## Choice of a crystal with a prescribed transverse speed of sound from crystals that contain iron

Among 14 crystals that contain iron, one with a transverse speed of sound of 3.366 km/s, within 0.060 km/s, was sought by calculating candidates in sequence with UPET and PET-OMat-S.

Earlier calculations give the volume per atom for every candidate, as shown below.

| candidate | structure | volume per atom (Å³) |
|---|---|---|
| FeNi2Pt | P-3m1 | 12.537 |
| Fe2PI | P-6m2 | 17.145 |
| Fe3Co4Pt | P4/mmm | 11.982 |
| CrFeTe2 | Imm2 | 20.973 |
| Ti2AlFeO6 | R-3 | 10.705 |
| CaFe2PbO6 | P4/mmm | 11.695 |
| GaFe2P | P2_1 | 11.767 |
| FeCo4Ni3 | P-4m2 | 10.924 |
| MnFe3Ni3Pd | P4mm | 12.143 |
| FeCo3Se8 | R-3 | 16.551 |
| Fe2CoPt | Immm | 12.753 |
| Fe4CoNi5Ru2 | I4mm | 11.669 |
| FeCoNi2Si8 | P4mm | 13.019 |
| Fe2CoPd | P4/mmm | 12.677 |

In earlier results for crystals that contain iron, those with a larger volume per atom mostly had a lower transverse speed of sound. I relied on this when choosing the next candidate. I began with FeCoNi2Si8, which gave 3.212 km/s. With the result too low, a smaller volume per atom was called for, and MnFe3Ni3Pd (12.143 Å³) came next, giving 2.914 km/s. Against expectation, MnFe3Ni3Pd moved the value away from the target, and the volume per atom is therefore not the whole story. As the result was below the target, the next candidate needed a smaller volume per atom. Ti2AlFeO6, with 10.705 Å³, gave 3.411 km/s. Its value matches the target of 3.366 km/s within the tolerance, so this is the crystal I was looking for.